At which strain along [1-100] under uniaxial stress does the mean nearest-neighbour distance of Pt2Ge (P-62m) reach 2.483 Å, within 0.001 Å? I answer this with PBEsol calculations in GPAW 26.7.0. The available settings are 0, +0.75, +1.5 and +2.25 %, and I have no runs between them.

At 0 %, the first result is 2.491 Å. At the extreme setting used first, the computed value is too high. The remaining settings lie on a single side, and +0.75 % is taken next. It gives 2.488 Å. A linear estimate gives about +2.00 %. The nearest setting to that is +2.25 %, where the result is 2.483 Å. That is close enough to 2.483 Å: +2.25 % gives 2.483 Å. I needed three runs.